# What strain along [0001] under uniaxial stress gives TaNbCN (R-3m) the volume per atom we are after

Our target is a volume per atom of 11.178 Å³ for TaNbCN (R-3m), within 0.009 Å³, and the setting to vary is the strain along [0001] under uniaxial stress. Each run is an r2SCAN calculation in VASP. Any answer has to come from a short list, since runs are available at 0, +1.2, +2.4 and +3.6 % and nowhere in between.

The opening run is made at 0 % and returns 11.054 Å³.

Because stretching a crystal usually gives it more volume, a value that is too low points towards +2.4 %. Running that setting yields 11.177 Å³. The result is within the tolerance, so the search finishes after two runs.